## The minimum direct gap of crystals that contain aluminium: a search for a wanted value

Which of these 9 crystals that contain aluminium has a minimum direct gap of 0.72 eV, within 0.09 eV? To find out, we calculate the minimum direct gap candidate by candidate, with PBE in CP2K 2026.2.

Earlier calculations provide the mean nearest-neighbour distance of every candidate, which we collect here.

| candidate | structure | mean nearest-neighbour distance (Å) |
|---|---|---|
| AlGaInP3 | Imm2 | 2.4270 |
| Al2GaInP4 | P-4m2 | 2.4130 |
| LiAlS2 | P3m1 | 2.2442 |
| YAlO3 | R32 | 2.0272 |
| Al4Ga3As3P4 | R3m | 2.4119 |
| Al5BiSb4 | R3m | 2.7059 |
| ScAl2In2N5 | R3m | 2.0090 |
| AlGaIn2P4 | Fmm2 | 2.4342 |
| Al2Ge2O7 | C2/c | 1.7621 |

In earlier results for crystals that contain aluminium, crystals whose mean nearest-neighbour distance is larger mostly have a minimum direct gap that is smaller. This gives us a reasonable order in which to try the candidates.

Our starting candidate is AlGaIn2P4. Its minimum direct gap turns out to be 1.16 eV. Since the value is too high, the next candidate should have a larger mean nearest-neighbour distance. We take Al5BiSb4, with 2.7059 Å, which gives 0.77 eV. This is close enough to the target, so we have found the crystal in question.